At what biaxial strain in the (100) plane does the density of RbN3 (P4/mmm) reach 2.730 g/cm³, to within 0.009 g/cm³? We answer this with r2SCAN calculations in GPAW. Calculations are available only at -1.5, 0, +1.5 and +3 %, so the answer has to be one of these settings.

A first calculation at +1.5 % yields 2.665 g/cm³. −1.5 % is the next choice: the value is too low, and stretching a crystal usually lowers its density. It yields 2.781 g/cm³. A straight line through the last two runs reaches the target at about −0.2 %. The nearest available setting is 0 %, which gives 2.729 g/cm³. Since this is within the tolerance of the target value, the search is complete after three runs.

The following table summarises each run in turn, from first to last.

| strain (%) | density (g/cm³) |
|---|---|
| 1.5 | 2.665 |
| −1.5 | 2.781 |
| 0 | 2.729 |